## Finding the biaxial strain in the (010) plane that gives YSc6N7 (C2/m) the wanted volume per atom

The task is to find out at which biaxial strain in the (010) plane the volume per atom of YSc6N7 (C2/m) equals 11.82 Å³, within 0.03 Å³, using calculations with PBEsol in VASP. We can only run the calculations at the following settings: -2, -1, 0, +1 and +2 %. Values in between are not available.

We start at 0 % and get 11.64 Å³.

So far the value is too low. Here some physics helps: stretching a crystal usually gives it more volume. Following that, we try +1 % and get 11.82 Å³. Good, that lies within the tolerance of the target value. The search ends here.